For 12 crystals that contain selenium I look for an effective hole mass of 0.20 mₑ, allowing 0.02 mₑ. The effective hole mass is calculated in VASP with PBE+D3(BJ), one candidate after another. For each candidate, the table gives its minimum direct gap from earlier calculations.

```
candidate	structure	minimum direct gap (eV)
AlGaIn4Se3S3	Cm	1.419
WMoSe4	Cc	0.992
Mo2SeS3	C2/m	1.397
In4SeS3	P1	1.369
ScSbTe2Se	R3m	0.795
Ga6TeSe3S2	P321	0.999
Bi2SeO5	Aem2	2.877
Mo4TeSeS6	Pm	1.116
ZrHf3Se4S4	P3m1	0.629
In2SeS	P6_3mc	0.574
Li2Be2SeC	P4mm	1.852
Hf5SeS9	P3m1	1.321
```

Among crystals that contain selenium, a larger minimum direct gap has mostly gone with a larger effective hole mass in earlier results. I let this guide which candidate to try. I start with Li2Be2SeC and obtain 0.70 mₑ. The value exceeds the target. Next comes Mo4TeSeS6, with a smaller minimum direct gap of 1.116 eV, and it gives 0.87 mₑ. With Mo4TeSeS6 the value moved the wrong way, which shows that minimum direct gap is not the only factor. I carry on. Since the result lies above the target, I choose a candidate with a smaller minimum direct gap. It is ZrHf3Se4S4 (0.629 eV), and the result is 0.29 mₑ. That is too high, so I turn to a crystal with a smaller minimum direct gap: In2SeS, whose minimum direct gap is 0.574 eV. It gives 0.20 mₑ. This crystal fits 0.20 mₑ, and it ends the search after four runs.